# Selecting one of the crystals of four elements by its effective electron mass

This search goes through 9 crystals of four elements to find an effective electron mass of 0.8 mₑ within 0.1 mₑ. The calculations use PBE in ABINIT, one candidate at a time.

The table below gives the minimum direct gap of each candidate. All values come from earlier calculations.

```
candidate           minimum direct gap (eV)
CsKSnCl6 (F-43m)                        2.5
Ga7InAs3P5 (Cm)                         0.8
Sn3PO4F3 (R3)                           4.0
MgZn2TeS2 (P3m1)                        0.5
CsLi6BiO6 (R-3m)                        1.4
BaSrTi2O6 (Pm)                          2.7
Sc2AlInN4 (Cm)                          1.6
Rb2ScAgBr6 (Fm-3m)                      2.9
RbLi6BiO6 (R-3m)                        1.4
```

For crystals of four elements, earlier results link the minimum direct gap to the effective electron mass. Those with a larger minimum direct gap mostly have a larger effective electron mass. The search makes use of this trend.

Candidate 1 is CsLi6BiO6. Its effective electron mass is 0.4 mₑ.

Too low a result calls for a larger minimum direct gap. The candidate Rb2ScAgBr6, at 2.9 eV, gives 0.5 mₑ.

The result is below the target. A larger minimum direct gap is chosen next: Sn3PO4F3, with 4.0 eV, which gives 0.9 mₑ.

This crystal meets the target within the tolerance. The search is complete.